## A crystal with a specified band gap from among crystals that contain tungsten

Among 11 crystals that contain tungsten, we searched for one with a band gap of 1.477 eV, within 0.010 eV, calculating one candidate at a time with GPAW at the HSE06@PBE level. Structural relaxation preceded these calculations and was done with r2SCAN+D3(BJ).

The following table lists the mean atomic mass, already known, for each of the candidates.

```
candidate  structure  mean atomic mass (u)
WMo3S12           P4                  53.5
WMoTeS3           Cm                  83.9
WS3           P4/ncc                  70.0
W4Se7S            Cm                 110.0
WMoSe3S           Cm                  91.5
WSeS            C2/m                  98.3
WMoSe4            Cm                  99.3
W2SeS3          Pmm2                  90.5
WMoTe2Se2      P-6m2                 115.5
WS2              R3m                  82.7
WMoS6           P4cc                  59.0
```

For crystals that contain tungsten, earlier results indicate that the band gap is mostly smaller where the mean atomic mass is higher. We use this to guide the choice. For the first candidate, WSeS, the calculation gives 1.437 eV. Since the result falls short of the target, we moved to a lower mean atomic mass and calculated WMoSe3S (91.5 u), obtaining 1.349 eV. Contrary to the rule of thumb, the result for WMoSe3S moved away from the target, which shows that the mean atomic mass alone does not determine the outcome. Since the result falls short of the target, we moved to a lower mean atomic mass and calculated WS3 (70.0 u), obtaining 1.399 eV. With the result below the target, we turned to WMoS6, whose mean atomic mass of 59.0 u is lower, and found 1.483 eV. As this value agrees with 1.477 eV within the tolerance, this is the crystal sought, and the search ends here.